### Crystals of the Cu3Au type: picking a crystal with the desired volume per atom

The question is which of these 10 crystals of the Cu3Au type has a volume per atom of 14.0 Å³, within 0.2 Å³. The volume per atom is calculated with LDA in GPAW 26.7.0, one candidate at a time. The table below gives the known mean atomic mass of each candidate.

```
candidate,mean atomic mass (u)
NaPb3,161.15
Pd3Ru,105.08
Mn3Ge,59.36
MnPt3,160.04
Ni3Ru,69.29
VRh3,89.92
TiAl3,32.20
Pt3Ru,171.58
Cu3Pt,96.43
CdAg3,109.00
```

For crystals of the Cu3Au type, earlier results link a higher mean atomic mass to a larger volume per atom in most cases. This is used to pick the next candidate. For CdAg3, the first candidate, the result is 16.6 Å³. To bring the value down, the next candidate has a lower mean atomic mass: VRh3 (89.92 u). The result is 13.0 Å³. Linearly, the last two results point to a mean atomic mass near 95.22 u. The next candidate is Cu3Pt, whose mean atomic mass of 96.43 u is nearest, and it gives 12.0 Å³. This run on Cu3Pt did not follow the expected trend, so the mean atomic mass is not the only thing that counts. The search continues. Since the value falls short, a candidate with a higher mean atomic mass comes next. That is Pd3Ru (105.08 u), which gives 13.9 Å³. That matches the target within the tolerance, so the search stops with this crystal.